Which of the crystals with the spinel structure reaches the wanted minimum direct gap?

The goal is a minimum direct gap of 4.0 eV, within 0.1 eV, among 8 crystals with the spinel structure. We calculate candidates one by one with WC in FLEUR MaX-R8.1. All structures come from a prior relaxation with PBEsol.

We start from the mean atomic mass, already known for all candidates:

| candidate | mean atomic mass (u) |
|---|---|
| ZnIn2O4 | 51.3 |
| Mg2SiO4 | 20.1 |
| ZnCo2S4 | 44.5 |
| Mg2GeO4 | 26.5 |
| ZnGa2O4 | 38.4 |
| ZnAl2O4 | 26.2 |
| Sc2ZnO4 | 31.3 |
| Ge2SiN4 | 32.8 |

Among crystals with the spinel structure, a higher mean atomic mass mostly goes with a smaller minimum direct gap, according to earlier results. This guides which candidate we try.

We start with ZnIn2O4, which gives 1.3 eV. We need a higher result, so we take Sc2ZnO4, with a lower mean atomic mass of 31.3 u. The calculation gives 3.0 eV. Too low, so we pick ZnAl2O4, with a lower mean atomic mass of 26.2 u, and get 4.0 eV. This crystal meets the target of 4.0 eV, so the search ends after three runs.